### Search among crystals of space group Fd-3m for a target density

Among 10 crystals of space group Fd-3m, we look for one with a density of 4.59 g/cm³ within 0.30 g/cm³. The density is calculated for one candidate at a time with PBE in VASP.

The mean atomic mass of each candidate is already known and is listed below.

```
candidate  mean atomic mass (u)
ZrTa                     136.09
Au                       196.97
Nb2B5                     34.27
PtGe                     133.86
RbIr                     138.84
InSb2As3                  97.18
NiGe                      65.66
Zn2BF                     40.14
Ga3O4                     39.02
PdGe                      89.53
```

Among crystals of space group Fd-3m, a higher mean atomic mass mostly goes with a higher density. This is known from earlier results. We use it to choose the next candidate. Starting with RbIr, the result is 9.48 g/cm³. This result is too high, so the next candidate should have a lower mean atomic mass. It is NiGe, with a mean atomic mass of 65.66 u, and gives 7.92 g/cm³. The result is above the target. A lower mean atomic mass is chosen next: Ga3O4, with 39.02 u, which gives 5.63 g/cm³. The value lies above the target. The next choice is Nb2B5, with a lower mean atomic mass of 34.27 u. It gives 4.71 g/cm³. The crystal therefore meets the target. No further candidates were examined.